The search for a specified ionisation energy among films that contain arsenic

We look among 9 films that contain arsenic for one with an ionisation energy of 5.25 eV, within 0.02 eV. The candidates are calculated one after the other with revTPSS, using VASP. All structures had first been relaxed with PBEsol, and the calculations were then done on them.

For each candidate, the band gap is already known from previous calculations. These values are collected below.

| candidate | crystal structure | film | band gap (eV) |
|---|---|---|---|
| Ga3SbAs2(010) | Imm2 | 18.5 Å | 0.5 |
| In2AsP(11-20) | P3m1 | 8.4 Å | 1.5 |
| GaIn2As3(100) | I-4m2 | 8.4 Å | 1.0 |
| GaAs(110) | zinc blende | 4.0 Å | 1.6 |
| Ga3In2SbAs4(010) | Cm | 8.4 Å | 1.0 |
| InAs(110) | – | 9 Å, As at the surface | 1.0 |
| Al2InAs2P(100) | I-4m2 | 4.1 Å | 1.6 |
| AsP(11-20) | R3m | 5.4 Å | 0.3 |
| AlGa2SbAs2(100) | Imm2 | 8.3 Å | 0.7 |

Since earlier results for films that contain arsenic show the ionisation energy mostly to be higher when the band gap is larger, the candidates are chosen with this in mind.

1. The first candidate is AsP(11-20), whose ionisation energy comes out as 4.98 eV.
2. Since the value falls short of the target, the next candidate should have a larger band gap. This is GaIn2As3(100), at 1.0 eV, which yields 4.89 eV.
3. This goes against the rule of thumb: GaIn2As3(100) lies further from the target than before. Band gap is therefore not all that matters, and we carry on. Since the value falls short of the target, the next candidate should have a larger band gap. This is GaAs(110), at 1.6 eV, which yields 5.24 eV.

This crystal meets the requirement, and the search is complete.